**Search among sheets that contain silicon for a given ionisation energy**

Among 10 sheets that contain silicon, a crystal with an ionisation energy of 5.64 eV is sought, within a tolerance of 0.06 eV. Each candidate is calculated in turn, with rVV10 in VASP 6.6.1.

The band gap of each candidate is known from earlier calculations and is listed below.

```
candidate                          form  band gap (eV)
CrSiTe3                    single layer           0.52
Cr2SiGeTe6                 single layer           0.40
YSiTe3                         3 layers           0.77
SiBiTe3                        3 layers           0.74
SiS                        single layer           0.43
SiS2        parallel, S over a deeper S           1.34
Cr2SiGeSe6                 single layer           0.87
Al2Si4O11                      2 layers           3.99
SiTe2                      single layer           1.12
In2SiS3                    single layer           2.24
```

Among sheets that contain silicon, a larger band gap has in earlier results mostly gone with a higher ionisation energy, and the selection is made accordingly.

1. The first calculation, for Cr2SiGeSe6, yielded 5.75 eV.
2. As the value is too high, the search moved to a smaller band gap, choosing SiBiTe3 (0.74 eV). The calculation gave 5.11 eV.
3. Too low. Following the rule of thumb, YSiTe3 was chosen next for its larger band gap of 0.77 eV, and it gave 5.65 eV.

The result matches the target of 5.64 eV, so this is the crystal that was looked for. The search took three runs.